The strain along [11-20] under uniaxial stress is to be found at which Li2NbCo3O8 (P6_3mc) has a mean nearest-neighbour distance of 1.889 Å, within 0.001 Å. Calculations are done with PBE in VASP. Runs are restricted to the settings -1.2, 0, +1.2 and +2.4 %.

A first run at +2.4 % gives 1.893 Å. The value so far is too high. Since stretching a crystal usually moves its atoms apart, +1.2 % was run next. It gave 1.891 Å.

A straight line through the last two runs reaches the target at about 0.0 %. The nearest available setting, 0 %, gives 1.889 Å. The target of 1.889 Å is met within the tolerance. The search is complete after three runs.

The runs are collected in the following table, in the order in which they were carried out.

| strain (%) | mean nearest-neighbour distance (Å) |
|---|---|
| 2.4 | 1.893 |
| 1.2 | 1.891 |
| 0 | 1.889 |